To pin down the biaxial strain in the (010) plane at which Zn2Sn2AsP3 (C2) had a density of 4.73 g/cm³, within 0.01 g/cm³, a series of PET-MAD-S 1.6 runs was made in UPET 0.3.1. Only a fixed set of settings was available for the simulations: -1, 0, +1 and +2 %.

At 0 %, the starting point, the result was 4.78 g/cm³. The value so far was too high. Since stretching a crystal usually lowers its density, the next run used +2 %, which gave 4.68 g/cm³. A straight line through the last two runs reached the target at about +1.0 %. The nearest available setting was +1 %, which gave 4.73 g/cm³. With that, the target of 4.73 g/cm³ was met, and the search stopped.

The following table gathers the runs described so far, from first to last.

```
strain (%)	density (g/cm³)
0	4.78
2	4.68
1	4.73
```